Aim of this experiment: find, among 15 point defects in crystals that contain aluminium, one with a maximum gap near the Fermi level of 2.0 eV (tolerance 0.1 eV). Method: r2SCAN in VASP, one candidate after the other.

The following table gives, for each candidate, the distance to the site's neighbours as found in earlier calculations.

| candidate | crystal structure | defect | mean distance to neighbours (Å) |
|---|---|---|---|
| ScAlInN3 | P-3m1 | O-doped, cell of 48 atoms | 2.3218 |
| AlN | zinc blende | Si-doped, cell of 32 atoms | 2.2534 |
| AlCuO2 | R-3m | Ge-doped, cell of 28 atoms | 1.9154 |
| AlGa2InSb4 | Pmm2 | 6.25% Ge | 2.5559 |
| TaAlPb2O6 | Pmm2 | 8.33% F | 2.1266 |
| AlCuTeS | I2_12_12_1 | Si-doped, cell of 32 atoms | 2.4919 |
| Y3Sc2Al2N7 | R3m | S-doped, cell of 42 atoms | 2.5019 |
| LaScAl2O6 | Imm2 | Sn-doped, cell of 40 atoms | 2.0249 |
| Al2GaInN4 | P-42m | Pb-doped, cell of 32 atoms | 2.2848 |
| AlGaO3 | R32 | 8.33% F | 2.1157 |
| SrLaAlO4 | I4mm | Pb-doped, cell of 35 atoms | 2.2219 |
| Al3SbAs2 | P3m1 | Te-doped, cell of 24 atoms | 2.7104 |
| Al4GaSb5 | Imm2 | 20% Te | 2.7392 |
| AlInAsP | R3m | Pb-doped, cell of 28 atoms | 2.7705 |
| Al3In2As3P2 | R3m | Si-doped, cell of 30 atoms | 2.4537 |

To guide the choice, we rely on a trend seen in earlier results for point defects in crystals that contain aluminium: where the distance to the site's neighbours is larger, the maximum gap near the Fermi level is mostly smaller.

We begin with Pb-doped Al2GaInN4. Result: 1.1 eV. The result is below the target. We therefore choose a candidate with a smaller distance to the site's neighbours, namely Sn-doped LaScAl2O6 (2.0249 Å), and obtain 4.1 eV. A straight line through the two latest points gives a distance to the site's neighbours of about 2.2068 Å. The nearest candidate left is Pb-doped SrLaAlO4 (2.2219 Å), which gives 2.3 eV. Joining the two latest results by a straight line, we expect the target near a distance to the site's neighbours of 2.2547 Å. We take Si-doped AlN, whose distance to the site's neighbours of 2.2534 Å is nearest, and obtain 1.5 eV. The search ends here without a match. The results so far and the rule that guided the search indicate that the wanted crystal should have a distance to the site's neighbours between 2.2219 Å and 2.2534 Å, but none of the untried candidates falls in that range. The closest result came from Pb-doped SrLaAlO4, with 2.3 eV. In all, four runs were made.